## Finding a set refractive index among crystals of space group P3_121

This entry searches 10 crystals of space group P3_121 for one with a refractive index of 1.74, within 0.03. Candidates are calculated one by one with PBEsol in VASP. The minimum direct gap of each candidate is known from earlier calculations. The table lists them.

```
candidate,minimum direct gap (eV)
BeF2,8.53
BPO4,7.19
InPO4,3.22
B2O3,6.59
Al2O3,3.57
AlNO4,5.67
AlPO4,5.74
SiSe2,1.60
Ga2O3,1.68
S,2.28
```

For crystals of space group P3_121, earlier results indicate that the refractive index is mostly lower where the minimum direct gap is larger. The search uses this to decide which candidate to try.

The first candidate is S. Its refractive index is 2.37. Too high, so the search moves to a larger minimum direct gap. AlNO4 has 5.67 eV and gives 1.73. That matches 1.74. Search done after two runs.